## Screening films with (110) faces that contain tellurium by electron affinity

Here the search runs over 10 films with (110) faces that contain tellurium. The aim is an electron affinity of 2.87 eV, within 0.05 eV, and each candidate is calculated separately with HSE06@PBE in GPAW 26.7.0. A word on the structures: they were relaxed with PBEsol before the calculations reported here. Earlier calculations give the band gap of every candidate. These values are collected in the following table.

```
candidate	crystal structure	film	band gap (eV)
SrTe(110)	rock salt	14.0 Å	2.29
LiAgTe(110)	half-Heusler	11.5 Å	1.96
Mg3Te2Se(110)	–	12 Å, Se at the surface	1.32
GaAgTe2(110)	I-42d	8.9 Å	1.93
ZnCd2Te3(110)	Cmc2_1	4.4 Å	3.17
ZnCdTeSe(110)	–	9 Å, Se at the surface	1.99
Cd3Te2Se(110)	–	14 Å, Se at the surface	1.69
Pb5TeS4(110)	I4/m	13.4 Å	1.28
BaCaTe2(110)	–	10 Å, Ca at the surface	2.43
Zn3TeSe2(110)	–	12 Å, Te at the surface	2.27
```

Among films with (110) faces that contain tellurium, a larger band gap has mostly gone together with a smaller electron affinity in earlier results, and the search makes use of this.

Starting with GaAgTe2(110), we find an electron affinity of 3.68 eV.

Too high. Following the rule of thumb, we choose BaCaTe2(110), whose band gap of 2.43 eV is larger, and find 2.67 eV.

By a linear estimate the target should lie at a band gap of about 2.33 eV. No remaining candidate is closer than SrTe(110), at 2.29 eV, and its result is 2.33 eV.

With SrTe(110) the value moved the wrong way. The band gap guides the search, but it does not decide everything, and we carry on. To bring the value up, we move to a smaller band gap and take LiAgTe(110), at 1.96 eV. The calculation gives 2.86 eV.

Since the result is within the tolerance, the search has found its crystal.